# Screening films with (100) faces by their work function

Suppose we want a crystal with a work function of 4.18 eV, give or take 0.03 eV, among 10 films with (100) faces. We calculate the work function of the candidates one by one with r2SCAN+rVV10, using the unnamed code.

Before starting, it helps to look at the mean nearest-neighbour distance of the candidates, which earlier calculations have already provided.

| candidate | crystal structure | film | mean nearest-neighbour distance (Å) |
|---|---|---|---|
| Hf2TaSi2(100) | P4/mbm | 16.9 Å | 2.57 |
| ThRu2Ge2(100) | I4/mmm | 8.5 Å | 2.55 |
| Ti2In5(100) | P4/mbm | 14.9 Å | 2.91 |
| V8N(100) | P4_2/mnm | 4.3 Å | 2.15 |
| RuWO4(100) | – | 10 Å, O at the surface | 1.92 |
| ThCoSi3(100) | I4mm | 12.4 Å | 2.40 |
| TaWMo(100) | I4mm | 7.9 Å | 2.63 |
| ZrNi2Si2(100) | I4/mmm | 5.6 Å | 2.33 |
| NiRuGe2(100) | P2_1 | 9.5 Å | 2.40 |
| BaSrCa2Sb2O(100) | I4mm | 7.2 Å | 2.76 |

Among films with (100) faces, earlier results show that the work function is mostly smaller when the mean nearest-neighbour distance is larger. This guided which candidate we tried. First we calculate ThRu2Ge2(100), which gives 4.31 eV. We need to bring the value down, so the next crystal should have a larger mean nearest-neighbour distance. We pick TaWMo(100) (2.63 Å) and get 4.16 eV. So this is the crystal that was sought, and the search ends at this point.